Can one of 10 films with (11-20) faces reach an ionisation energy of 6.03 eV? A match within 0.05 eV counts. We test candidates one after another with LDA, run in Quantum ESPRESSO 7.5. Earlier calculations give the band gap of each candidate. The table lists them.

```
candidate,crystal structure,film,band gap (eV)
Al2PN(11-20),P3m1,3.4 Å,2.611
Zn2CdSe3(11-20),P3m1,4.0 Å,2.112
Al2Ga2InAs5(11-20),R3m,8.1 Å,0.970
ZrHfNi2Sn2(11-20),R3m,4.2 Å,0.297
Zn2AsBr(11-20),R3m,8.1 Å,1.139
MgZnO2(11-20),R3m,6.4 Å,1.968
LiGaO2(11-20),R-3m,4.3 Å,2.052
GeSn2C(11-20),R3m,3.9 Å,0.483
YAlO3(11-20),P3m1,5.0 Å,3.418
In2SbAs(11-20),R3m,4.4 Å,1.220
```

Earlier results give a useful hint, at least for films with (11-20) faces. The band gaps and ionisation energies mostly move together. So a candidate with a larger band gap likely has a higher ionisation energy. We start with Al2Ga2InAs5(11-20). The result is 5.28 eV. The result is below the target. We turn to a crystal with a larger band gap: Zn2CdSe3(11-20), at 2.112 eV. Its result is 5.92 eV. Too low. Al2PN(11-20) has a larger band gap, namely 2.611 eV, so it comes next. It gives 5.95 eV. That falls short. Next is YAlO3(11-20), whose band gap is larger at 3.418 eV. The calculation yields 6.37 eV. The search has not found the crystal it was after. Its band gap should be between 2.611 eV and 3.418 eV, judging by the results so far and by the rule that steered the search. None of the candidates not yet tried lies there. The nearest result was for Al2PN(11-20), at 5.95 eV.